## Finding the share of S replaced by Se that gives GeSnS4 (I-4) a chosen band gap

For GeSnS4 (I-4), the band gap should reach 2.0 eV, within 0.1 eV. The share of S replaced by Se needed is found with PBEsol in GPAW. Calculations are available only at 0, 25, 50, 75 and 100 %.

The first run, at 50 %, gives 1.5 eV. The value is too low. With one run the direction is unknown, so a second is made at 0 %, giving 2.0 eV. That is close enough to 2.0 eV. The search needed two runs in all.